Here the question is which of 12 crystals that contain titanium reaches a density of states near the Fermi level of 0.256 states/eV per atom, within 0.030 states/eV per atom. We answer it by calculating one candidate after another with SCAN in VASP. A prior relaxation with LDA supplies the crystal structures for these calculations. We already know the mean atomic mass of every candidate and list it below.

```
candidate            mean atomic mass (u)
Ti3NbSi4 (Pmmm)                      43.6
La2ScTi (Pmm2)                       92.7
HfTiRu2N2 (P4mm)                     76.1
TiSi (Pnma)                          38.0
TiWSi4 (F222)                        57.3
Ti3Pd3Si2Ge (P-62m)                  65.7
TiTaCo6 (P4/mmm)                     72.8
Ti4AlGeC2 (P-6m2)                    39.4
ZrTiSi4 (Amm2)                       41.9
Ti2GeSnC2 (P3m1)                     51.8
Ti3Co3Si2Ge (P-62m)                  49.9
Hf2Ti7 (Amm2)                        76.9
```

For crystals that contain titanium, earlier results link a higher mean atomic mass to a higher density of states near the Fermi level in most cases, and the search relies on this link.

1. The first candidate is Hf2Ti7, and its density of states near the Fermi level is 0.816 states/eV per atom.
2. To bring the result down, the next candidate is Ti3Co3Si2Ge, whose mean atomic mass of 49.9 u is lower. It gives 0.650 states/eV per atom.
3. That is too high, so the next candidate has a lower mean atomic mass: TiSi, at 38.0 u. It gives 0.254 states/eV per atom.

The search ends with TiSi, whose value of 0.254 states/eV per atom meets the target after three runs.